### Which biaxial strain in the (0001) plane brings the band gap of SiC (P6_3mc) to a set value

The question is which biaxial strain in the (0001) plane gives SiC (P6_3mc) a band gap of 1.835 eV, to within 0.020 eV, and it is answered by PBE calculations in VASP. Here the available settings are 0, +1.5, +3 and +4.5 %, and results exist for no others.

The search opens with a run at 0 %, which gives 2.223 eV.
We started at one end of the available settings, and the value there is too high. Only the settings on the opposite side can help, so the next run uses +3 % and yields 1.993 eV.
A linear estimate based on the last two runs gives about +5.1 %. The nearest possible setting, +4.5 %, yields 1.825 eV.
This is within the tolerance, so the search ends here after three runs.